Finding the right ionisation energy among films that contain selenium

Goal: find which of 8 films that contain selenium has an ionisation energy of 5.92 eV, within 0.07 eV. We calculate the ionisation energy one candidate at a time with optB88-vdW in CP2K. Each candidate's mean nearest-neighbour distance is known from previous calculations and listed below.

```
candidate              crystal structure                    film  mean nearest-neighbour distance (Å)
Hf3Sn3Se4O8(010)                       –  7 Å, Se at the surface                               2.1543
PbSe(001)                      rock salt                   6.2 Å                               2.8509
Y6Sc3Al3Se4O14(11-20)                  –  8 Å, Se at the surface                               2.0526
Ge5Se2O8(001)                          –  9 Å, Se at the surface                               1.8294
ZnCdTeSe(11-20)                      R3m                   4.3 Å                               2.5377
SnPbSe2(11-20)                      R-3m                   4.3 Å                               2.8290
KVSe2(001)                          C2/c                   7.8 Å                               2.5573
Sc2GeTe2Se2(010)                    Imm2                   8.7 Å                               2.6875
```

Earlier results for films that contain selenium show that those with a larger mean nearest-neighbour distance mostly have a lower ionisation energy, which helps pick the next candidate.

First candidate: Y6Sc3Al3Se4O14(11-20), with an ionisation energy of 6.90 eV. Too high, so we chose ZnCdTeSe(11-20), with a larger mean nearest-neighbour distance of 2.5377 Å. It gives 5.70 eV. That falls short. Trying a smaller mean nearest-neighbour distance with Hf3Sn3Se4O8(010) (2.1543 Å) gives 5.90 eV. Hf3Sn3Se4O8(010) meets the target with 5.90 eV, after three runs.